The aim is to determine the share of C replaced by Si for which C (diamond) attains a volume per atom of 7.90 Å³, within a tolerance of 0.70 Å³. The calculations are carried out in GPAW 26.7.0 with PBE. Calculations are available only at the following settings: 0, 25, 50, 87.5 and 100 %.

Starting at 0 %, the value obtained is 5.68 Å³.

At the extreme setting used first, the value was too low. This leaves only the settings on one side to be tried. The run at 50 % gives 10.55 Å³.

A straight line through the last two runs reaches the target at about 23 %. The nearest available setting is 25 %, which gives 8.08 Å³.

With this result inside the tolerance, the search is complete after three runs.